We want the strain along [0001] under uniaxial stress that brings the density of CrFeO3 (R-3) to 5.41 g/cm³. A deviation of up to 0.01 g/cm³ is accepted. The runs use rigid-ion Morse, in LAMMPS 22 Jul 2025. The available settings are -2.4, -1.2, 0, +1.2 and +2.4 %. No others can be run.

To begin, we take 0 %. This yields 5.35 g/cm³. The result so far is too low. Physics gives a guide here: stretching a crystal usually lowers its density. Following it, we choose -1.2 % and obtain 5.38 g/cm³. A linear estimate from the last two points puts the target near -2.4 %. We run at -2.4 %, the closest setting on offer, and get 5.41 g/cm³. This is within the tolerance, so the search ends.

The table below lists every run described above, in the order in which they were made.

```
strain (%)  density (g/cm³)
0                      5.35
-1.2                   5.38
-2.4                   5.41
```